Among 8 crystals that contain yttrium, one with a maximum atomic spin moment of 0.96 μB within 0.20 μB is searched for. Each candidate is calculated in turn with PBE using VASP.

The mean nearest-neighbour distance of each candidate is known from earlier calculations and is listed below.

\begin{tabular}{lrr}
\hline
candidate & structure & mean nearest-neighbour distance (Å) \\
\hline
NdY & R-3m & 3.614 \\
GdY & R-3m & 3.579 \\
GdYAl4 & F-43m & 2.950 \\
YCrO4 & I4\_1/a & 1.827 \\
YTiAl2O6 & P-3m1 & 1.935 \\
YFeTe3 & cubic perovskite & 2.795 \\
YFeCu & Imma & 2.702 \\
Y2Al3Fe & R-3m & 2.851 \\
\hline
\end{tabular}

Earlier results for crystals that contain yttrium show that those with a larger mean nearest-neighbour distance mostly have a larger maximum atomic spin moment. This is used to guide the choice of candidates. A maximum atomic spin moment of 6.90 μB is obtained for GdY, the first candidate. Since the value is too high, YTiAl2O6 is calculated next for its smaller mean nearest-neighbour distance of 1.935 Å. The result is 0.87 μB. The search among the crystals ends here, since this one fulfils the condition.